We sought the pressure at which the mean nearest-neighbour distance of Al2PN (P3m1) reaches 2.009 Å, within 0.002 Å, using r2SCAN+D3(BJ) calculations in GPAW 26.7.0. Runs are available at 0, 2.5, 5 and 7.5 GPa and at no other settings.

The initial setting of 0 GPa results in 2.019 Å. Given that pressure usually brings the atoms closer together, and that the value found so far is too high, the search continues at 5 GPa. The result there is 1.998 Å. A linear estimate based on the last two points places the target near 2.4 GPa. We therefore ran at 2.5 GPa, the closest setting available, and obtained 2.008 Å. With the target of 2.009 Å now matched within the tolerance, the search ends after three runs.